**Picking a crystal by its minimum direct gap from films with (10-10) faces that contain selenium**

Using PBEsol in GPAW, I calculate the minimum direct gap of 13 films with (10-10) faces that contain selenium one by one until one comes to 1.103 eV, within 0.050 eV.

From earlier calculations I already know the mean nearest-neighbour distance of every candidate:

```
candidate,crystal structure,film,mean nearest-neighbour distance (Å)
Zn3Se2S(10-10),–,"10 Å, S at the surface",2.3341
Zn4TeSe3(10-10),–,"14 Å, Te at the surface",2.4386
Pb6SeS5(10-10),P-3m1,10.9 Å,2.7520
CdSe(10-10),wurtzite,11.2 Å,2.5824
Zn2TeSe(10-10),–,"7 Å, Se at the surface",2.4373
Sn2PbSe2S(10-10),P-3m1,7.3 Å,2.7353
Sn3Te2Se(10-10),P-3m1,7.6 Å,2.8732
Al6SeC3S2(10-10),P31m,5.2 Å,2.0058
Zn3TeSe2(10-10),–,"10 Å, Te at the surface",2.4401
Zn3SeS2(10-10),–,"10 Å, Se at the surface",2.3093
CdPb2SeS2(10-10),P-3m1,10.7 Å,2.7071
Pb3SeS2(10-10),P-3m1,11.0 Å,2.7640
Pb3Te2Se(10-10),P-3m1,7.7 Å,2.9536
```

Earlier results for films with (10-10) faces that contain selenium show that those with a larger mean nearest-neighbour distance mostly have a smaller minimum direct gap. I use this to choose the next candidate. For Zn2TeSe(10-10), the first candidate, I get a minimum direct gap of 1.849 eV. Since the value is too high, I move to Sn3Te2Se(10-10), whose mean nearest-neighbour distance is larger at 2.8732 Å. The result is 0.550 eV. A straight line through the last two results puts the target at a mean nearest-neighbour distance of about 2.6876 Å. Of the candidates left, CdPb2SeS2(10-10) comes nearest (2.7071 Å), and it gives 0.791 eV. From a linear estimate through the last two results, I expect the target near a mean nearest-neighbour distance of 2.4921 Å. The closest remaining candidate is Zn3TeSe2(10-10), at 2.4401 Å. It yields 1.100 eV. With this result I have found the crystal I was looking for.